Finding the biaxial strain in the (001) plane for a target density in TaNbO5 (Pm)

At which biaxial strain in the (001) plane does the density of TaNbO5 (Pm) come to 6.043 g/cm³? The answer is found by calculations with PBEsol in SIESTA 5.4.2. A deviation of up to 0.010 g/cm³ is accepted. Calculations are restricted to the settings -1.5, -0.75, 0, +0.75 and +1.5 %.

A first calculation is made at −0.75 %. It returns 6.164 g/cm³.

The current value is too high. It is known that stretching a crystal usually lowers its density. The search therefore moves to +0.75 %, which gives 6.043 g/cm³. The target of 6.043 g/cm³ is reached within the tolerance. The search stops after two runs.